We have 13 crystals of space group I-42d that contain sulfur and want the one whose elastic constant C12 is 33.8 GPa, within 2.0 GPa. Each candidate gets its own PBEsol calculation in VASP 6.6.1, one after another. To start with, this is the formation energy of each candidate from earlier calculations:

```json
[
  {"candidate": "MgCdS2", "formation energy (eV/atom)": -1.017},
  {"candidate": "Ga2SiS", "formation energy (eV/atom)": -0.265},
  {"candidate": "Hg2TeS", "formation energy (eV/atom)": -0.147},
  {"candidate": "LiBS2", "formation energy (eV/atom)": -0.849},
  {"candidate": "KGaS2", "formation energy (eV/atom)": -1.022},
  {"candidate": "TlAgS2", "formation energy (eV/atom)": -0.149},
  {"candidate": "AlAgS2", "formation energy (eV/atom)": -0.762},
  {"candidate": "Cd2SeS", "formation energy (eV/atom)": -0.587},
  {"candidate": "NaGaS2", "formation energy (eV/atom)": -0.964},
  {"candidate": "Cu2TeS", "formation energy (eV/atom)": -0.113},
  {"candidate": "CuBS2", "formation energy (eV/atom)": -0.423},
  {"candidate": "SiS2", "formation energy (eV/atom)": -0.665},
  {"candidate": "LiGaS2", "formation energy (eV/atom)": -1.043}
]
```

Earlier results for crystals of space group I-42d that contain sulfur show that a higher formation energy mostly goes with a higher elastic constant C12, and we use that to pick the next candidate. Our first pick is NaGaS2. It comes out at 29.8 GPa. We're below the target, so we pick LiBS2, whose formation energy of -0.849 eV/atom is higher. That gives 33.1 GPa. This is the one we wanted, and the search ends after two runs.